We search 12 cadmium vacancies for one with a defect formation energy of 2.298 eV. A deviation of up to 0.200 eV is accepted. Each candidate is calculated in turn with SevenNet-0+D3(BJ) in SevenNet.

The table below gives the outward shift of the neighbours for each candidate. These values come from earlier calculations.

```
candidate  crystal structure                                                                  defect  mean outward shift of neighbours (Å)
ZnCdSn2O6                 R3                                            Cd vacancy, cell of 39 atoms                                  0.03
Al2CdS4                  I-4                                            Cd vacancy, cell of 34 atoms                                 -0.22
ZnCdSe2               Pmc2_1                                            Cd vacancy, cell of 31 atoms                                 -0.30
CaCdSi2O6               C2/c                                            Cd vacancy, cell of 39 atoms                                  0.08
KCdSb                 P4/nmm                                            Cd vacancy, cell of 23 atoms                                  0.00
CdSe                wurtzite                                            Cd vacancy, cell of 35 atoms                                 -0.34
CdF2                fluorite                                            Cd vacancy, cell of 23 atoms                                  0.19
ZnCdTe2                P-4m2                                            Cd vacancy, cell of 31 atoms                                 -0.38
Cd2SnO4                 Pbam                                            Cd vacancy, cell of 27 atoms                                  0.14
CdPtF6                   R-3                                            Cd vacancy, cell of 31 atoms                                  0.02
CdAl2O4               spinel                                            Cd vacancy, cell of 27 atoms                                 -0.02
MgZn2CdS4               P3m1  Cd vacancy, +1.5% biaxial strain in the (0001) plane, cell of 31 atoms                                 -0.25
```

Earlier results for cadmium vacancies help here. In them, outward shift of the neighbours and defect formation energy mostly increase together. The choice of candidate follows from this. We start with the Cd vacancy in CdAl2O4. The calculation gives 4.893 eV. The value is too high. We therefore choose a crystal with a smaller outward shift of the neighbours. That crystal is the Cd vacancy in MgZn2CdS4, with -0.25 Å. It gives 3.127 eV. By a straight line through the last two results, the target lies near an outward shift of the neighbours of -0.36 Å. We take the Cd vacancy in CdSe, whose outward shift of the neighbours of -0.34 Å is closest among those left. It gives 2.370 eV. The value meets the target of 2.298 eV. The search ends with this crystal.